Search among 11 crystals of space group P6_3mc that contain carbon for a density of 8.87 g/cm³, within 0.20 g/cm³. Each density is calculated separately, with LDA in GPAW. The mean atomic mass of each candidate is already known:

```
candidate  mean atomic mass (u)
TaSbC2                    81.68
VAlC2                     25.49
TiC                       29.94
TaBiC2                   103.49
NbAlC2                    35.98
GeC                       42.32
WSiC2                     58.99
HfSiC2                    57.65
SiC                       20.05
TiSiC2                    24.99
TaAlC2                    57.99
```

Earlier results for crystals of space group P6_3mc that contain carbon show a trend. Those with a higher mean atomic mass mostly have a higher density. This guides the choice. The search begins with TiSiC2, whose density is 3.67 g/cm³. The last result is too low. So a crystal with a higher mean atomic mass is next: TaSbC2, with 81.68 u. It gives 7.79 g/cm³. By a linear estimate the target lies at a mean atomic mass near 96.54 u. Among those left, TaBiC2 is closest (103.49 u). Its result: 9.62 g/cm³. After three runs, no crystal was found. The wanted crystal should have a mean atomic mass from 81.68 u to 103.49 u. This follows from the results and from the rule that guided the search. None of the remaining candidates falls in that window. The nearest value came from TaBiC2: 9.62 g/cm³.